Which of the crystals that contain cadmium had the wanted formation energy

The goal was to find, among 13 crystals that contain cadmium, a crystal with a formation energy of -1.78 eV/atom, give or take 0.07 eV/atom. Candidates were calculated one by one with MACE-MPA-0 in MACE.

The volume per atom of the candidates had been calculated before, and the values appear in the table below.

| candidate | volume per atom (Å³) |
|---|---|
| MgCd3O4 (Amm2) | 16.48 |
| Cd2Sn2TeSe2S (Pmm2) | 26.34 |
| Zn2CdS3 (I-4m2) | 22.07 |
| Na4ZnCdFe2As4 (I-42m) | 20.41 |
| K4ZnCd3O6 (P1) | 18.40 |
| BeCdSn2As4 (I-42m) | 25.73 |
| Zn3CdO4 (P4/mmm) | 11.16 |
| Mg2CdHgTe3S (Pmm2) | 33.14 |
| Be3CdO4 (Pm) | 9.86 |
| Al2CdSnO6 (P-6m2) | 12.77 |
| EuCd2Sb2 (P-3m1) | 30.17 |
| Mg2ZnCdO4 (Pmm2) | 10.85 |
| MgZn2CdSe4 (Cm) | 26.18 |

Previous calculations on crystals that contain cadmium had shown a tendency for the formation energy to be higher when the volume per atom was larger. That tendency guided which candidate came next.

The search began with Mg2ZnCdO4, which gave -2.00 eV/atom.

Since the value was below the target, Al2CdSnO6 was tried next, with a larger volume per atom of 12.77 Å³. The result was -1.74 eV/atom.

The match was close enough to -1.78 eV/atom, and the search among the crystals ended with this one.